At which biaxial strain in the (0001) plane does the volume per atom of ZrMoCS (P-6m2) come to 14.359 Å³, within a tolerance of 0.010 Å³? To answer this, a series of PET-MAD-S 1.6 calculations was run in UPET 0.3.1. Calculations are available only at -0.5, 0, +0.5 and +1 %, so the answer can be given only in terms of these settings.

The search begins at +1 %, where the calculation yields 14.449 Å³. The present value is too high. Given that stretching a crystal usually gives it more volume, the appropriate step is towards 0 %, and the run at that setting returned 14.268 Å³. A straight line through the last two runs reaches the target at about +0.50 %. The nearest available setting is +0.5 %, which gives 14.357 Å³. This falls within the tolerance around the target of 14.359 Å³, so the search closes after three runs.